# A target volume per atom among crystals of space group Immm that contain sulfur

The search asks which of 12 crystals of space group Immm that contain sulfur has a volume per atom of 24.167 Å³, within 0.400 Å³. The volume per atom is calculated with PBE in VASP 6.6.1, one candidate at a time. The table below gives the mean atomic mass of each candidate, which was already known before the search began.

| candidate | mean atomic mass (u) |
|---|---|
| Cd5SeS4 | 77 |
| Hf2TiS6 | 66 |
| SnBi2S3 | 105 |
| Hg5SeS4 | 121 |
| Pb5Se4S | 138 |
| La3Se2S | 101 |
| Sn5SeS4 | 80 |
| Pb7Se5S2 | 136 |
| Ge2SnS3 | 60 |
| Zn5SeS4 | 53 |
| Mg2SnS3 | 44 |
| La2YS3 | 77 |

For crystals of space group Immm that contain sulfur, earlier results show that the mean atomic mass and the volume per atom mostly rise together, with a higher mean atomic mass usually meaning a larger volume per atom. This pattern guided which candidates were tried.

A first calculation, for Zn5SeS4, returns 17.202 Å³. The result is too low. A crystal with a higher mean atomic mass is chosen next, namely SnBi2S3, with 105 u, and the calculation gives 25.318 Å³. The last two results, joined by a straight line, point to a mean atomic mass of about 98 u. Since La3Se2S comes nearest among those left, with 101 u, it is calculated next and gives 27.398 Å³. With La3Se2S, the result moved the wrong way despite the rule of thumb, so other factors besides the mean atomic mass play a part. The search is continued. To bring the value down, the search turns to La2YS3, which has a lower mean atomic mass of 77 u. Its result is 23.944 Å³. This crystal is the one that was looked for, and the search stopped here.